Target longitudinal speed of sound among crystals of space group I-42m

Which of 12 crystals of space group I-42m has a longitudinal speed of sound of 4.446 km/s, to within 0.100 km/s? Calculations with PET-OMat-S in UPET 0.3.1, one candidate at a time, answer this.

Earlier calculations provide the mean nearest-neighbour distance for every candidate, shown here.

| candidate | mean nearest-neighbour distance (Å) |
|---|---|
| Li3VO4 | 1.838 |
| Mg2AlCuS4 | 2.332 |
| AlCd2AgS4 | 2.389 |
| BeHg3O4 | 1.910 |
| Zn2AlCuSe4 | 2.443 |
| CoCu2SiTe4 | 2.573 |
| AlCo4Si3Ge4 | 2.369 |
| CoCu2GeTe4 | 2.547 |
| Na2FeSnS4 | 2.437 |
| NbCu3Se4 | 2.432 |
| Ga3InSb4 | 2.718 |
| Li2CdGeTe4 | 2.692 |

For crystals of space group I-42m, previous results suggest that the longitudinal speed of sound is usually lower when the mean nearest-neighbour distance is larger. This steers the search.

For Ga3InSb4, the first candidate, the calculated longitudinal speed of sound is 3.719 km/s. The value falls short of the target, which points to a smaller mean nearest-neighbour distance. The next candidate is CoCu2GeTe4, with 2.547 Å, giving 3.050 km/s. The result for CoCu2GeTe4 has moved away from the target, against the rule of thumb, so the mean nearest-neighbour distance is clearly not all that counts. The search continues. Since the value is too low, a crystal with a smaller mean nearest-neighbour distance comes next. That is Mg2AlCuS4, at 2.332 Å, and it yields 6.119 km/s. The linear estimate from the last two results is a mean nearest-neighbour distance of about 2.449 Å. The closest remaining candidate is Zn2AlCuSe4, at 2.443 Å, which gives 4.484 km/s. This is the crystal in question, found after four runs.